Our goal: tune the pressure until the density of TaNb2V2N5 (R3m) comes to 9.430 g/cm³, to within 0.010 g/cm³. Each run is a PET-OMAD-S calculation done in UPET. The list of possible settings is short: 0, 2, 4, 6 and 8 GPa. Nothing outside that list can be run.

The first run is at 4 GPa, and it gives 9.315 g/cm³. Here the physics tells us where to go: pressure raises the density. Our value is too low, so we step to 8 GPa and get 9.433 g/cm³.

That is within the tolerance of the target, so the search ends here. If we interpolate between the runs, we would hit exactly 9.430 g/cm³ at about 7.90 GPa.